Among 13 aluminium vacancies, one with a defect formation energy of 11.2 eV (tolerance 0.4 eV) is wanted. Candidates are calculated singly with PBE in the unnamed plane-wave code.

Known values of outward shift of the neighbours from earlier calculations are collected here for all candidates.

```
candidate    crystal structure                                                                               defect  mean outward shift of neighbours (Å)
Zn2Al5                    C2/m                                Al vacancy (next to 10 Al and 2 Zn), cell of 34 atoms                                −0.054
GaAlN2                      Cm  Al vacancy (site 1 of 2), −3.6% biaxial strain in the (100) plane, cell of 31 atoms                                 0.198
Al2CoNi                 P4/mmm                                                         Al vacancy, cell of 31 atoms                                −0.020
Sc3AlN4                   C2/m                                                         Al vacancy, cell of 31 atoms                                 0.183
Al5NiPt2Ru2               P4mm                           Al vacancy (next to 6 Al, 4 Pt and 4 Ru), cell of 39 atoms                                −0.025
Y2AlSi2                   Immm                                                         Al vacancy, cell of 34 atoms                                −0.052
Al2Mo                   P4/mmm               Al vacancy, +0.75% biaxial strain in the (001) plane, cell of 47 atoms                                −0.026
Al4Bi2O9                  Pbam                                           Al vacancy (6-fold site), cell of 29 atoms                                 0.306
Zn3Al5Au4                P-42m                                           Al vacancy (site 1 of 4), cell of 23 atoms                                 0.051
AlBSb2                     R3m                                                         Al vacancy, cell of 27 atoms                                −0.326
AlCu                      R-3m                                                         Al vacancy, cell of 31 atoms                                −0.017
AlN                          –                                                  Al vacancy, sheet, cell of 31 atoms                                 0.105
MnAl2O4                 spinel                                                         Al vacancy, cell of 55 atoms                                 0.286
```

Among aluminium vacancies, a larger outward shift of the neighbours has mostly gone with a higher defect formation energy in earlier results. The search uses this to pick candidates. The search begins with the Al vacancy in Zn2Al5, whose defect formation energy is 0.5 eV. Too low. The next candidate, the Al vacancy in Al4Bi2O9, has a larger outward shift of the neighbours of 0.306 Å and gives 11.4 eV. This crystal matches the target of 11.2 eV, and the search ends after two runs.